# Transverse speed of sound screening across crystals of space group Fm-3m that contain molybdenum

Sought: a crystal, out of 8 crystals of space group Fm-3m that contain molybdenum, whose transverse speed of sound is within 0.01 km/s of 3.00 km/s. Method: EAM. Program: LAMMPS. One candidate per run. For each candidate, the mean nearest-neighbour distance from earlier calculations is as follows.

| candidate | mean nearest-neighbour distance (Å) |
|---|---|
| W3Mo | 2.74 |
| NiMo3 | 2.68 |
| AgMo3 | 2.77 |
| WMo3 | 2.74 |
| TaMo3 | 2.75 |
| FeMo3 | 2.67 |
| Ti3Mo | 2.82 |
| Ta3Mo | 2.82 |

The selection uses a trend seen in earlier results for crystals of space group Fm-3m that contain molybdenum: a larger mean nearest-neighbour distance mostly comes with a lower transverse speed of sound.

First, WMo3 is calculated, giving 3.26 km/s. The value is above the target. The next candidate, AgMo3, has a larger mean nearest-neighbour distance (2.77 Å) and gives 2.99 km/s. This crystal satisfies the tolerance for the target value 3.00 km/s, which ends the search after two runs.